The biaxial strain in the (0001) plane is sought at which Ga5As4P (R3m) has a minimum direct gap of 0.58 eV, with a tolerance of 0.01 eV. Calculations with PBEsol in VASP decide the question. Only the settings 0, +0.5, +1 and +1.5 % can be computed.

At 0 % the calculation yields 0.62 eV.

An extreme setting was used first and gave a value above the target. The search is thus confined to the settings on the opposite side, of which +0.5 % is taken next. It yields 0.58 eV. The deviation from 0.58 eV is within the tolerance. The search is complete after two runs.